The runs below search for the volume per atom that gives Pt (bcc) a pressure of 21 GPa, allowing 2 GPa either way. They were done with BLYP in the unnamed code. Calculations exist at 15.509, 15.904, 18.206 and 18.879 Å³. Settings in between were not run.

The first setting tried is 18.206 Å³, and the result is -12 GPa.

The value so far is too low. Since a smaller volume means a higher pressure, the next run uses 15.904 Å³, which gives 12 GPa.

From a straight line through the last two points, the target lies at about 15.04 Å³. The run at 15.509 Å³, which is closest to that, gives 20 GPa.

This is within the tolerance, and the search ends after three runs.